Goal: among 14 crystals that contain hafnium, find one with a formation energy of -0.60 eV/atom (tolerance 0.08 eV/atom). Each candidate is calculated separately in the unnamed code at the HSE06 level. Listed here: volume per atom for every candidate, taken from earlier calculations.

| candidate | structure | volume per atom (Å³) |
|---|---|---|
| ZrHfNb2N4 | P3m1 | 11.053 |
| HfZn3Al2Ga | C2/m | 18.254 |
| HfNb3N4 | I4/mmm | 10.767 |
| ScHfSb | P4/nmm | 22.841 |
| HfZnCu2S4 | I-42m | 20.234 |
| Hf2TiN | Cmmm | 16.423 |
| ZrHfSi4 | P-1 | 16.371 |
| Hf2TiC3 | I4/mmm | 11.737 |
| HfTi2N | Cmmm | 14.756 |
| Hf2CN4 | P-3m1 | 12.304 |
| ZrHfO4 | Pc | 11.632 |
| HfGeO4 | I4_1/a | 10.309 |
| HfZnCu2Se4 | I-4 | 23.505 |
| HfNbMo2N4 | P4/mmm | 10.478 |

Guide for the choice: in earlier results for crystals that contain hafnium, volume per atom and formation energy mostly rise together.

1. Starting with ZrHfNb2N4, the formation energy comes out at -1.48 eV/atom.
2. The result is below target. Next comes ZrHfSi4, whose volume per atom is larger at 16.371 Å³, and it gives -0.65 eV/atom.

This is the crystal that was looked for, so the search stops here.